This search looks for the pressure that gives MgZnSe2 (R3m) a lattice parameter c of 19.562 Å ± 0.030 Å. The runs are made with PBEsol in VASP. Runs are possible only at 0, 1.5, 3, 4.5 and 6 GPa.

At 0 GPa, the first calculation gives 20.134 Å. So far the value is too high. It is known that pressure usually shortens the lattice parameters. This points to 3 GPa as the next setting. The result is 19.828 Å. Joined by a straight line, the last two runs reach the target at about 5.6 GPa. So the next run is at 6 GPa, the nearest setting available. It gives 19.579 Å. This is within the tolerance. The search ends.